### Minimum optical phonon frequency of ZrTiN2 (P-6m2) as a function of biaxial strain in the (0001) plane

Calculations with VASP at the PBEsol level are used to find the biaxial strain in the (0001) plane at which ZrTiN2 (P-6m2) has a minimum optical phonon frequency of 220.79 cm⁻¹ ± 0.90 cm⁻¹. The data set contains runs at -1.5, -0.75, 0, +0.75 and +1.5 % and at no other settings.

Starting value: 212.03 cm⁻¹ at 0 %.

Since the result falls short of the target and one run cannot show the trend, -0.75 % is tried next. Result: 216.41 cm⁻¹.

A straight line through the last two runs reaches the target at about -1.50 %. The nearest available setting is -1.5 %, which gives 220.47 cm⁻¹.

The result matches 220.79 cm⁻¹ within the tolerance. The search ends after three runs.